A chosen effective electron mass sought among crystals that contain indium

Calculations with LDA in FLEUR MaX-R8.1 were used to find, among 9 crystals that contain indium, one whose effective electron mass is 0.17 mₑ, within 0.02 mₑ. One candidate was calculated at a time. The calculations were done on structures that had previously been relaxed with PBEsol.

Listed below is the band gap of each candidate, taken from earlier calculations.

```
candidate         band gap (eV)
SrLaInO4 (I4mm)           2.815
ScAlInN3 (P3m1)           1.579
Al2InSb3 (P3m1)           0.509
ScInN2 (R3m)              1.299
LiInS2 (P3m1)             0.523
AlIn4N5 (I4/mmm)          0.348
YAlInN3 (P3m1)            1.491
AlInO3 (R32)              2.481
LaAlInN3 (P3m1)           0.517
```

Earlier results for crystals that contain indium show that those with a larger band gap mostly have a larger effective electron mass, and this was used to guide the choice of candidates. First, Al2InSb3 was calculated, with a result of 0.04 mₑ. Too low a result was obtained, and the next candidate, ScInN2, was picked for its larger band gap of 1.299 eV. Its result is 0.21 mₑ. The result exceeded the target, and LiInS2, whose band gap was 0.523 eV, was chosen for its smaller band gap. It gave 0.16 mₑ. This lies within the tolerance, and the search was stopped after three runs, with this crystal as the result.